# Finding the share of N replaced by O that gives VN (NiAs type) a chosen lattice parameter c

The question is this. At which share of N replaced by O does the lattice parameter c of VN (NiAs type) reach 5.155 Å, within 0.003 Å? We answer it with calculations using r2SCAN in VASP. The available settings are limited to 0, 5.56, 12.5 and 25 %. Other settings cannot be computed.

The search begins at 5.56 %, and this run gives 5.176 Å. That is too high. One run does not show which way to go, so a second run follows at 0 %. It gives 5.157 Å. That value is near enough to the target, so we stop after two runs.